## Screening crystals that contain cadmium for a target formation energy

I want to find, among 8 crystals that contain cadmium, one with a formation energy of -1.804 eV/atom, within 0.050 eV/atom. I compute the candidates one after another with SevenNet-0 in SevenNet 0.13.0. Known values of the mean nearest-neighbour distance, from earlier calculations, for each candidate:

```
candidate,structure,mean nearest-neighbour distance (Å)
Mg2Zn2CdO5,Imm2,2.018
ZnIn4CdO8,F-43m,2.158
CaZn6CdS8,P-42m,2.412
LaGaCd,P-6m2,2.978
Zn2Al2CdO6,R3m,1.965
MgCdCu2O4,P3m1,2.024
ZnCdCu2F8,Cccm,1.980
CdZnS2,R-3m,2.621
```

Earlier results for crystals that contain cadmium show that those with a larger mean nearest-neighbour distance mostly have a higher formation energy. I use this to guide the choice of the next candidate.

Run 1: CaZn6CdS8, with a formation energy of -0.889 eV/atom.

Too high. The next candidate has a smaller mean nearest-neighbour distance: Zn2Al2CdO6 (1.965 Å). The result is -1.987 eV/atom.

Linear estimate from the last two results: the target at a mean nearest-neighbour distance near 2.039 Å. The closest remaining candidate is MgCdCu2O4, with 2.024 Å, and it yields -1.102 eV/atom.

The last value is too high. I continue with ZnCdCu2F8, whose mean nearest-neighbour distance of 1.980 Å is smaller, and get -1.819 eV/atom.

With this crystal the target is met, and I end the search after four runs.